A crystal is sought among 9 point defects in crystals that contain germanium whose substitution energy lies within 0.100 eV of -3.676 eV. The candidates are calculated in turn with SevenNet-0, run in SevenNet.

For each candidate, the table lists the change in volume per atom obtained in earlier calculations.

```
candidate    crystal structure                      defect  change in volume (%)
Ge3Sn3TeSe5               P3m1  Pb-doped, cell of 36 atoms                 0.427
Ti9WGe6                   Amm2  Si-doped, cell of 32 atoms                -0.281
Si2GeN4                     Pm  In-doped, cell of 28 atoms                 3.872
ZrHfTiGeO8                 I-4  Bi-doped, cell of 48 atoms                 2.279
Ge3Sn3N8                    R3   S-doped, cell of 28 atoms                 3.797
Ge5SnN8                   R-3m   C-doped, cell of 28 atoms                 0.581
CaPd2Ge2                I4/mmm  Pb-doped, cell of 25 atoms                 4.287
Hf8Al3Ge                  P422  Ga-doped, cell of 24 atoms                -0.385
Si4GeC3                  P-43m   N-doped, cell of 32 atoms                -4.541
```

Earlier results for point defects in crystals that contain germanium show that those with a larger change in volume per atom mostly have a higher substitution energy. This guides the choice of candidates.

We start with In-doped Si2GeN4, which gives 3.006 eV. The value is too high. Moving to a smaller change in volume per atom, we calculate Ga-doped Hf8Al3Ge, whose change in volume per atom is -0.385 %, and obtain -0.286 eV. The last value is too high. Choosing a smaller change in volume per atom leads to N-doped Si4GeC3, with a change in volume per atom of -4.541 %, which gives -3.729 eV. Its result lies within the tolerance, so this is the crystal that was looked for.